Biaxial strain in the (11-20) plane as a control on the volume per atom of Mg2Zn3O5 (R3m)

Which biaxial strain in the (11-20) plane gives Mg2Zn3O5 (R3m) a volume per atom of 11.53 Å³, within 0.01 Å³, is the question here, and calculations with PET-MAD-S 1.6 in UPET settle it. We restrict the runs to -2.25, -1.5, -0.75 and 0 %, and no intermediate settings are computed.

We begin at 0 % and obtain 11.82 Å³. The value so far is too high. Since stretching a crystal usually gives it more volume, the search moves to −1.5 %, which gives 11.62 Å³. From the last two runs, a linear estimate gives about −2.17 %. The nearest setting we can use is −2.25 %, which yields 11.53 Å³. With this result inside the tolerance, the search concludes.